The task is to find, among 8 crystals of space group P3m1 that contain carbon, a crystal with a maximum lasting d-shell moment of 0.195 μB, give or take 0.008 μB. Calculations with PBEsol+DMFT, carried out in w2dynamics, are made for one candidate after another. It should be kept in mind that the geometries come from a prior relaxation with r2SCAN. The DMFT results are for the paramagnetic state at 600 K.

Before the search begins, it helps to recall the maximum instantaneous d-shell moment of each candidate, which earlier calculations have already provided. These values are given in the following table.

\begin{tabular}{lr}
\hline
candidate & max. instantaneous moment of a d shell (μB) \\
\hline
ZrMo3CN3 & 1.713 \\
TiMoSiC3 & 1.732 \\
HfV2SiC4 & 1.732 \\
TiNbWC3 & 1.649 \\
Ti2Ta2CN & 1.561 \\
TiCrSiC3 & 2.224 \\
TiTaNb2C2 & 1.682 \\
NbSi3C4 & 1.629 \\
\hline
\end{tabular}

For crystals of space group P3m1 that contain carbon, earlier results suggest that the maximum instantaneous d-shell moment and the maximum lasting d-shell moment tend to rise together: a larger maximum instantaneous d-shell moment mostly comes with a larger maximum lasting d-shell moment. This guides the choice of candidates. For the first candidate, TiTaNb2C2, the maximum lasting d-shell moment is found to be 0.097 μB. Being below the target, the result points toward a larger maximum instantaneous d-shell moment, so we calculate TiMoSiC3 (1.732 μB) and find 0.194 μB. This crystal is therefore the one the search was looking for.